This entry records a search for the biaxial strain in the (100) plane at which CaLi4B2O6 (Pnnm) attains a minimum direct gap of 6.2 eV to within 0.1 eV, using HSE06@PBE in GPAW. All structures were first relaxed with PBE, and the properties were then calculated on those geometries. For this question the available runs cover -1.5, 0, +1.5 and +3 % only.

The opening run is made at 0 % and comes out at 6.5 eV.

The value is too high so far, and with a single data point the direction is not yet known. The second run, at +1.5 %, comes out at 6.4 eV.

The direction is right but the distance too short. At +3 %, further along, the value comes out at 6.2 eV.

This meets the target of 6.2 eV within the tolerance, and the search is complete.